For Pd (fcc), the question was at which pressure its product of resistivity and mean free path would equal 3.960 ×10⁻¹⁶ Ω m², to within 0.008 ×10⁻¹⁶ Ω m². Runs with LDA (VWN) in FLEUR were made to answer it. The crystal structures had been relaxed with PBEsol before these calculations were made. Runs could be performed only at 0, 2.5, 5 and 7.5 GPa.

The first value obtained, at 7.5 GPa, was 3.902 ×10⁻¹⁶ Ω m².

At the outermost setting the value was too low. This left the settings on one side only, and of these 2.5 GPa was taken next. It gave 3.981 ×10⁻¹⁶ Ω m².

A linear estimate from the last two runs put the target at about 3.8 GPa, so the next run was made at the nearest available setting, 5 GPa. It gave 3.941 ×10⁻¹⁶ Ω m².

No setting met the tolerance. The neighbouring settings 2.5 GPa and 5 GPa bracketed the target of 3.960 ×10⁻¹⁶ Ω m², and the nearer result came from 5 GPa, at 3.941 ×10⁻¹⁶ Ω m². Linear interpolation between them placed the target at about 3.8 GPa.

The runs were recorded as follows, listed in the order of execution.

| pressure (GPa) | resistivity × mean free path (×10⁻¹⁶ Ω m²) |
|---|---|
| 7.5 | 3.902 |
| 2.5 | 3.981 |
| 5 | 3.941 |